Searching point defects in crystals that contain tungsten for a wanted change in volume per atom

The question was which of these 12 point defects in crystals that contain tungsten has a change in volume per atom of 2.04 %, give or take 0.10 %. I ran the candidates one by one with rev-vdW-DF2 in VASP. Here is the distance to the site's neighbours of each candidate from earlier calculations.

| candidate | crystal structure | defect | mean distance to neighbours (Å) |
|---|---|---|---|
| NbW3Se6S2 | P3m1 | Te-doped, cell of 36 atoms | 2.72 |
| W4TeSe4S3 | P3m1 | As-doped, cell of 36 atoms | 2.55 |
| W3MoSe6S2 | P3m1 | 16.7% Br | 2.65 |
| WMo3Se8 | Pmm2 | Ta-doped, cell of 24 atoms | 2.57 |
| WMoTe2S2 | P-6m2 | 12.5% I | 2.74 |
| WMoTeSe3 | P3m1 | Cr-doped, cell of 24 atoms | 2.48 |
| WMoTe3S | P3m1 | I-doped, cell of 24 atoms | 2.79 |
| W2Te3S | P3m1 | Sb-doped, cell of 24 atoms | 2.75 |
| WMo3Te8 | Pm | Se-doped, cell of 24 atoms | 2.54 |
| W2SeS3 | P3m1 | 12.5% Ta | 2.50 |
| WMoTeS3 | P3m1 | As-doped, cell of 24 atoms | 2.56 |
| W4Te7Se | P3m1 | Sb-doped, cell of 36 atoms | 2.89 |

Among point defects in crystals that contain tungsten, a larger distance to the site's neighbours mostly goes with a larger change in volume per atom. That guides the choice here. Ta-doped WMo3Se8 came first, with a result of 0.35 %. The value was too low, so the next candidate needed a larger distance to the site's neighbours. Te-doped NbW3Se6S2 has 2.72 Å. Its result was 1.11 %. Too low. Next was I-doped WMoTe3S, with a larger distance to the site's neighbours of 2.79 Å. The result was 3.99 %. From the last two results, a linear estimate suggests a distance to the site's neighbours of about 2.74 Å. So I ran WMoTe2S2 with 12.5% I, whose distance to the site's neighbours of 2.74 Å is closest. That gave −0.30 %. A straight line through the two latest results hits the target at a distance to the site's neighbours of about 2.77 Å. The best match left is Sb-doped W2Te3S, at 2.75 Å, and it gave 2.00 %. This one fits, so I stopped here.